We had 10 crystals that contain lead and wanted one with a maximum zone-centre phonon frequency without LO shift of 166.34 cm⁻¹, give or take 20.00 cm⁻¹. Each candidate took its own PBE calculation in GPAW, one after the other.

Earlier calculations had already given us the mean nearest-neighbour distance of all the candidates. They are listed here.

```
candidate    structure  mean nearest-neighbour distance (Å)
PbO2            rutile                               2.1968
Zn2Pb      cubic Laves                               2.9706
NiPb2             Pnnm                               2.6359
SiPb       zinc blende                               2.7165
ZrPbSeO2        P4/mmm                               2.3936
MoGePbO6          P312                               1.9989
CdPbAs2          P-4m2                               2.6926
GePb3S4         P4/mmm                               2.8418
ZnPbSeS           Pmm2                               2.5928
ZrSnPb2O6         P4mm                               2.1574
```

Earlier work on crystals that contain lead had shown that a larger mean nearest-neighbour distance mostly meant a lower maximum zone-centre phonon frequency without LO shift, so we chose accordingly.

1. We started with ZrSnPb2O6, which gave 689.98 cm⁻¹.
2. The value was too high. Next came Zn2Pb, a crystal with a larger mean nearest-neighbour distance (2.9706 Å), and it gave 159.11 cm⁻¹.

This was the crystal we wanted, so we stopped there.